## Setting the density of ZrCuSi2 (P4/nmm) through the biaxial strain in the (001) plane

Using PBEsol in VASP, I looked for the biaxial strain in the (001) plane that brings the density of ZrCuSi2 (P4/nmm) to 5.845 g/cm³, to within 0.009 g/cm³. Keep in mind that we can run it at -3, -2, -1 and 0 %, and at no other setting.

I started at 0 %, which gave 5.786 g/cm³.
The value so far is too low. Since stretching a crystal usually lowers its density, the next setting belongs on the side that corrects this, so I tried −2 %, which gives 5.907 g/cm³.
A linear estimate from the last two runs gives about −1.0 %. The next run was therefore at −1 %, the nearest available setting, with a result of 5.846 g/cm³.
That meets the target within the tolerance, so there was no need to go further. In all, the search used three runs.

Here are all the runs described above, in the order I made them.

```
strain (%)  density (g/cm³)
0                     5.786
−2                    5.907
−1                    5.846
```